This search looks among 11 crystals that contain zinc for one whose electronic permittivity is 4.56 within 0.09, calculating candidates one by one with r2SCAN in the unnamed plane-wave code.

Earlier calculations provide the band gap for every candidate, as summarised below.

```
candidate      structure  band gap (eV)
ZnF2              rutile           4.28
ZnS          zinc blende           2.70
ZnCd3S4            P-43m           1.74
Ca2ZnWO6            I4/m           3.40
ZrZnO3               R-3           4.49
Mg3ZnTe2Se2           C2           2.64
ZnCu2SiS4         Pmn2_1           1.79
ZnBe3SeS3            R3m           2.02
Zn2AlAgS3O            Cm           1.59
ZnO2                Pa-3           2.88
MgZnO2            Pmc2_1           2.66
```

Among crystals that contain zinc, a larger band gap has mostly gone with a lower electronic permittivity in earlier results, which helped direct the search.

The first calculation, for Zn2AlAgS3O, yields 5.30. With the result too high, the search moves to ZnCu2SiS4, whose band gap of 1.79 eV is larger, and obtains 6.70. The result for ZnCu2SiS4 runs against the rule of thumb and away from the target, indicating that the band gap does not fully determine it. The search proceeds. To bring the result down, we choose a crystal with a larger band gap, Ca2ZnWO6 at 3.40 eV, which gives 4.49. This is the crystal that was sought, and the search ends here.